# Matching a set minimum direct gap within crystals of space group R3

Question: which of 9 crystals of space group R3 has a minimum direct gap of 0.77 eV, within 0.10 eV? We calculate the minimum direct gap with MS2 in GPAW 26.7.0, one candidate at a time. The crystal structures were relaxed beforehand with r2SCAN, a different method from the one used here. Known beforehand, the mean atomic mass of the candidates:

| candidate | mean atomic mass (u) |
|---|---|
| Sc2GaInSe6 | 74.8 |
| Lu3GaO6 | 69.1 |
| Sc2GaInO6 | 37.0 |
| LuAlGa2S6 | 53.4 |
| Sc3GaO6 | 30.1 |
| LuAlGa2O6 | 43.7 |
| Ge7C5 | 47.4 |
| LuAlGa2Se6 | 81.5 |
| Sc2GaInS6 | 46.7 |

In earlier results for crystals of space group R3, mean atomic mass and minimum direct gap mostly move in opposite directions: a higher mean atomic mass, a smaller minimum direct gap. That tells us where to look.

The first crystal calculated is Sc2GaInO6. Result: 3.53 eV. The result is above the target, so we move to a higher mean atomic mass. Lu3GaO6 has 69.1 u and gives 3.93 eV. The rule of thumb fails for Lu3GaO6: its result moves away from the target. The mean atomic mass is not the whole story, and we keep going. Since that is too high, we pick a crystal with a higher mean atomic mass, namely LuAlGa2Se6 at 81.5 u. It gives 0.74 eV. This crystal meets the condition, and the search ends here.